**Biaxial strain in the (001) plane needed for a target mean nearest-neighbour distance in Sr2ZrO4 (I4/mmm)**

The question is which biaxial strain in the (001) plane brings the mean nearest-neighbour distance of Sr2ZrO4 (I4/mmm) to 2.154 Å, within 0.001 Å. It is answered with PBEsol in GPAW 26.7.0. Values are available at -4.5, -3, -1.5 and 0 %. Other settings have no entries.

Run 1 is at -3 %. The result is 2.147 Å. So far the result is too low. We know that stretching a crystal usually moves its atoms apart. This points to -1.5 %, which gives 2.152 Å. The last step helped, but not enough. Next is 0 %. It gives 2.157 Å. The search ends without a match. The target, 2.154 Å, falls between the results for -1.5 % and 0 %. These are neighbouring settings, but neither is close enough. -1.5 % comes closest, at 2.152 Å. Linear interpolation puts the target near -0.9 %.

The table below lists all runs described above, in the order they were made.

```
strain (%)  mean nearest-neighbour distance (Å)
-3                                        2.147
-1.5                                      2.152
0                                         2.157
```